A search by effective electron mass among crystals that contain lead

The task: among 12 crystals that contain lead, find a crystal with an effective electron mass of 0.269 mₑ, within 0.040 mₑ. VASP with rev-vdW-DF2 calculates one candidate after another. We know the band gap of each candidate from earlier calculations, and the table shows these values.

```
candidate         band gap (eV)
SnPbNF (Amm2)             0.536
GePbS2 (Pmc2_1)           1.069
TaPb3PO8 (R3m)            2.811
Pb8Te3Se4S (Pm)           0.325
PbC2O4 (P-1)              2.685
SnPb2O3 (P2_1/m)          0.522
BePb4Se4S (I4mm)          0.452
PbSeO3 (P2_1/m)           2.866
TaInPb2O6 (Pmm2)          2.554
CdPbBr4 (P2/m)            2.565
SnPbI2Br2 (Pm)            1.727
Pb3O4 (P2_1/c)            1.962
```

Earlier results for crystals that contain lead guide the search. In these crystals, the effective electron mass is mostly larger when the band gap is larger.

Starting with TaInPb2O6, we find an effective electron mass of 0.390 mₑ.

The result lies above the target. We therefore turn to Pb3O4, whose band gap of 1.962 eV is smaller, and obtain 1.194 mₑ.

Here the rule of thumb fails: Pb3O4 moves away from the target, which shows that the band gap is only part of the picture. A smaller band gap should bring the value down, so we try Pb8Te3Se4S (0.325 eV) and find 0.132 mₑ.

A linear estimate from the last two results points to a band gap near 0.536 eV. The closest remaining candidate is SnPbNF (0.536 eV), which yields 0.252 mₑ.

With this result, the search has found the crystal it needs.